We search for the biaxial strain in the (010) plane that brings the mean nearest-neighbour distance of Zn3CdTe2S2 (Cmm2) to 2.469 Å, with a tolerance of 0.001 Å. Each run uses PBEsol in VASP. Only the settings -2, -1, 0, +1 and +2 % are available for runs.

A first run at 0 % returns 2.453 Å. The value so far is too low. Since stretching a crystal usually moves its atoms apart, the next run uses +1 %. It gives 2.461 Å. A straight line through the last two points hits the target at about +2.0 %. At +2 %, the closest available, we obtain 2.469 Å. The run at +2 % gives 2.469 Å and meets the target. In total the search needed three runs.